This section describes a search: at which thickness of a film with (100) faces does the mean nearest-neighbour distance of Ca2SnO4 (Pbam) come to 2.1200 Å, within 0.0008 Å? The calculations were done with rigid-ion Morse, using LAMMPS. For this question the available settings are 5.7, 8.6, 11.5 and 14.3 Å. Intermediate values cannot be run.

At 11.5 Å, the first calculation gives 2.1178 Å. The result lies below the target, but a single run says nothing about the direction. A second run at 14.3 Å gives 2.1197 Å. Since this is within the tolerance, we stop here.